We sought the biaxial strain in the (001) plane at which the density of Zr3HfO8 (P-4m2) reached 7.212 g/cm³ to within 0.010 g/cm³, using PBE calculations in CP2K. Only the settings -2.4, -1.6, -0.8 and 0 % were accessible to the calculations.

Starting at 0 %, we obtained 7.039 g/cm³. The result so far was too low. It is known that stretching a crystal usually lowers its density, so -0.8 % was chosen next and gave 7.127 g/cm³. Following a straight line through the previous two runs to about -1.57 %, we ran at the nearest setting, -1.6 %, and obtained 7.215 g/cm³. It was within the tolerance, so the search stopped there.